We look for the biaxial strain in the (010) plane that brings the volume per atom of SiGe4 (Imma) to 22.16 Å³, allowing a deviation of 0.04 Å³. The runs are SevenNet-l3i5 calculations carried out in SevenNet. Calculations are available only at -3, -2, -1 and 0 %, so the answer has to be chosen from among these settings.

A first calculation at −2 % yields 22.44 Å³.

The result up to now is too high. It is known that stretching a crystal usually gives it more volume, so the setting should be changed in that sense, and we therefore try −3 %, obtaining 22.19 Å³.

With this result inside the tolerance, the search is finished.